At which isotropic strain does the pressure of Ag (fcc) reach -3.5 GPa, within 0.1 GPa? I answer this with PBE calculations in the unnamed plane-wave code. The workflow only runs at a fixed set of settings, so I can choose among -2.91, -2.46, +1.31 and +1.46 % and no other values.

At -2.46 %, the first calculation yields 8.4 GPa. The value so far is too high. Since compressing the lattice raises the pressure, I moved to +1.46 %, which gave -3.5 GPa. That is within the tolerance, so the search stops here.